It is to be determined at which strain along [010] under uniaxial stress a volume per atom of 11.53 Å³ ± 0.01 Å³ is obtained for MgZn3O4 (Amm2). PET-MAD-S 1.6+D3(BJ) calculations are run in UPET for this. Runs may be carried out at -3.6, -2.4, -1.2 and 0 %, and at no other settings.

A first run at 0 % gives 11.68 Å³. It is known that stretching a crystal usually gives it more volume. With the current value too high, the search was therefore moved to -1.2 %, which gave 11.63 Å³. Linear estimation from the last two runs points to about -3.6 %, so -3.6 % is used as the nearest setting. This yields 11.53 Å³. With this, the target of 11.53 Å³ is met within the tolerance, and the search is ended.